Locating a crystal of specified formation energy among crystals of three elements

The 13 crystals of three elements considered here are calculated one at a time with PBE in SIESTA, until one gives a formation energy of -1.37 eV/atom within 0.10 eV/atom. The known mean atomic masses of the candidates are as follows.

```json
[
  {"candidate": "BaAlPt (P-6m2)", "mean atomic mass (u)": 119.8},
  {"candidate": "KMnP (P4/nmm)", "mean atomic mass (u)": 41.7},
  {"candidate": "AlGa5As6 (Cm)", "mean atomic mass (u)": 68.8},
  {"candidate": "YMnSe3 (P6_3/mmc)", "mean atomic mass (u)": 76.2},
  {"candidate": "Na3Ag2Cl5 (C2/m)", "mean atomic mass (u)": 46.2},
  {"candidate": "NiRhRu (P3m1)", "mean atomic mass (u)": 87.6},
  {"candidate": "In5Sb2P3 (I-4m2)", "mean atomic mass (u)": 91.1},
  {"candidate": "NiPtW2 (C2/m)", "mean atomic mass (u)": 155.4},
  {"candidate": "Ta2CN (Pmm2)", "mean atomic mass (u)": 97.0},
  {"candidate": "Hf3SiO8 (Cmmm)", "mean atomic mass (u)": 57.6},
  {"candidate": "Na4BrF3 (Pm-3m)", "mean atomic mass (u)": 28.6},
  {"candidate": "NbPO4 (Cmcm)", "mean atomic mass (u)": 31.3},
  {"candidate": "Ti5Nb2N7 (C2/m)", "mean atomic mass (u)": 37.4}
]
```

The choice is guided by earlier results for crystals of three elements, in which a higher mean atomic mass is mostly accompanied by a higher formation energy.

The first candidate is Ti5Nb2N7, with a formation energy of -1.73 eV/atom.

With the result below the target, Na3Ag2Cl5 follows, having a mean atomic mass of 46.2 u, which is higher. Its result is -1.40 eV/atom.

That result is within the tolerance, and this crystal is therefore the one sought.